I looked for the biaxial strain in the (100) plane at which the strain normal to the plane of Na2CuF4 (P2_1/c) comes to 1.3 %, within 0.1 %, using PBEsol in VASP. The setup allows runs at -1.5, -0.75, +0.75 and +1.5 % and at no other settings.

The first run, at +1.5 %, gives -1.2 %.

The value so far is too low. Since a crystal that is stretched in a plane usually gets thinner across it, the next run was +0.75 %, which gave -0.6 %.

A straight line through the last two runs reaches the target at about -1.62 %. The nearest available setting is -1.5 %, which gives 1.3 %.

That is within the tolerance of the target, so the search ends here.